We look for the pressure that gives SiH5CBrN2Cl2 (Pmm2) a minimum direct gap of 1.042 eV, within 0.020 eV. Each run is an LDA calculation in CP2K 2026.2. The crystal structures were relaxed beforehand with another method, rev-vdW-DF2. Pick the setting from this list: 0, 0.5, 1, 1.5 and 2 GPa. Other values cannot be run.

Run 1 is at 1.5 GPa. We get 0.892 eV. The result is below the target. To find the direction, we run at 2 GPa. This gives 0.804 eV. A linear estimate from the last two runs gives about 0.65 GPa. The nearest setting available is 0.5 GPa. There we get 1.050 eV. This is close enough to 1.042 eV. We stop after three runs.